Picking from crystals of three elements by mean nearest-neighbour distance

The question now is which of 13 crystals of three elements has a mean nearest-neighbour distance of 2.19 Å, to within 0.03 Å. I calculate the mean nearest-neighbour distance with PET-MAD-S 1.6 in UPET 0.3.1, one candidate at a time. I already know the mean atomic mass of all candidates. Here it is:

| candidate | structure | mean atomic mass (u) |
|---|---|---|
| ZrHfSe4 | P2_1/c | 98 |
| BaMgC4 | Cmmm | 35 |
| ZnIn2Pt | P4/mmm | 123 |
| ZrMoN2 | C2/m | 54 |
| NaCdSi | P4/nmm | 54 |
| Cs4Br3Cl | Cmmm | 101 |
| InAu3Sb2 | I4/mmm | 158 |
| Ga3P2N | Cc | 48 |
| GeSnSe2 | R-3m | 87 |
| CrMoN2 | P-3m1 | 44 |
| Zn2TeS | P6_3mc | 73 |
| CoNi3Si4 | R3 | 43 |
| Zn2SeS | R3m | 60 |

Within crystals of three elements, earlier results point to a trend: the mean atomic mass and the mean nearest-neighbour distance mostly increase together. I choose the next candidate with this in mind.

My first choice is Ga3P2N, with a result of 2.10 Å. The result is too low. The next candidate should have a higher mean atomic mass, so I take ZrMoN2, with 54 u, and obtain 2.19 Å. This is close enough to the target of 2.19 Å, so I stop here with this crystal after two runs.